The question is at which pressure the lattice parameter b of SrNiTeO (Cmcm) reaches 18.794 Å, within 0.040 Å. Calculations with PBEsol in the unnamed plane-wave code are used to answer it. The accessible settings are limited to 0, 2, 4 and 6 GPa.

A first run at 0 GPa gives 19.220 Å.

The value so far is too high. It is known that pressure usually shortens the lattice parameters. The next run therefore uses 4 GPa, which gives 18.526 Å.

The last two runs define a straight line that meets the target at roughly 2.5 GPa. The setting 2 GPa lies closest to this. It gives 18.798 Å.

This lies within the tolerance of the target, and the search ends.